Screening crystals of space group I4/mmm for a set value of formation energy

The task is to find, among 11 crystals of space group I4/mmm, one with a formation energy of -0.25 eV/atom within 0.05 eV/atom. The formation energy is calculated with PBEsol in ABINIT, candidate by candidate. For each candidate, the mean nearest-neighbour distance from earlier calculations is listed below.

| candidate | mean nearest-neighbour distance (Å) |
|---|---|
| HfTa3C4 | 2.23 |
| Ti2VC3 | 2.09 |
| ScNbSi4 | 2.59 |
| Ti2In | 2.85 |
| Rb2Li2Br2O | 2.56 |
| Sn4PbSe5 | 2.96 |
| ZrH2 | 2.07 |
| Zr2HfC3 | 2.32 |
| AgSn2 | 3.02 |
| TiNbSi4 | 2.56 |
| Sc2GaN3 | 2.15 |

The choice is guided by earlier results for crystals of space group I4/mmm: there, a larger mean nearest-neighbour distance mostly means a higher formation energy. The first candidate is Ti2In, with a formation energy of -0.17 eV/atom. Above target. The next candidate, ScNbSi4, has a smaller mean nearest-neighbour distance of 2.59 Å and gives -0.25 eV/atom. This is the crystal that was looked for, and the search ends.